I ask at which share of Na replaced by Li the longitudinal speed of sound of NaBr (rock salt) reaches 3.61 km/s, within 0.02 km/s, and answer it with PBEsol calculations in VASP 6.6.1. Calculations can be done at 0, 25, 50, 75 and 100 % and at no other settings.

A first calculation at 75 % yields 3.74 km/s. This lies too high, but from one point I cannot tell which way the setting should move. A second run at 25 % gives 3.50 km/s.

A straight line through the last two runs reaches the target at about 48 %. The nearest setting available is 50 %, which gives 3.61 km/s. The result falls inside the tolerance, and I stop the search at this point.